We seek, among 13 films that contain indium, a crystal whose ionisation energy equals 5.01 eV to within 0.06 eV, calculating the ionisation energy of each candidate in turn with Quantum ESPRESSO 7.5 using PBEsol.

As a starting point, the band gap of every candidate is available from earlier calculations, and these values are given in the following table.

```
candidate        crystal structure                    film  band gap (eV)
Ga2In3AsP4(010)               Imm2                   8.1 Å           0.94
Ga3In3As5P(100)                  –  12 Å, P at the surface           0.91
In2CO(11-20)                 P-6m2                   3.9 Å           0.21
YIn2N3(010)                   Immm                   7.2 Å           0.41
AlGaInP3(11-20)               P3m1                   5.9 Å           0.51
AlInAsP(11-20)                 R3m                   4.1 Å           1.85
AlIn3N4(11-20)                P3m1                   8.6 Å           0.62
AlGaIn4N6(010)                  Cm                  15.3 Å           0.66
SrIn2P2(11-20)            P6_3/mmc                   8.2 Å           0.36
AlInO3(11-20)                  R3m                   9.7 Å           1.38
In3As2N(100)                  Imm2                   6.0 Å           0.64
AlGa2In2P5(010)                 Cm                   7.9 Å           1.27
InAuCl2(001)                     –  9 Å, Au at the surface           2.62
```

The choice of candidates was guided by earlier results for films that contain indium, in which a larger band gap is mostly accompanied by a higher ionisation energy.

YIn2N3(010) is taken as the first candidate and yields 4.13 eV. The value lies below the target, which points to a candidate whose band gap is larger. For AlGa2In2P5(010), with 1.27 eV, the result is 5.41 eV. Drawing a straight line through the two most recent results places the target at a band gap of roughly 1.00 eV, which leads to Ga2In3AsP4(010) (0.94 eV) and a result of 5.03 eV. This crystal is therefore the one that was sought, and the search ended there.